For Ge2Bi2Se5 (single layer), we are looking for the biaxial strain in its plane that gives a film height of 13.51 Å within 0.01 Å. Each run is a TPSS calculation in VASP. Runs are only possible at -0.5, 0, +0.5 and +1 %.

We started at 0 % and got 13.59 Å. Too high so far. To see which way the value moves, we ran a second point at +1 % and got 13.44 Å.

From the last two points, a straight line hits the target at roughly +0.53 %. The closest setting on offer is +0.5 %, with a result of 13.51 Å. We are now within the tolerance of the target, so no further runs are needed. In total the search took three runs.

All runs from this round are collected below, oldest first.

```
strain (%)  height (Å)
0                13.59
1                13.44
0.5              13.51
```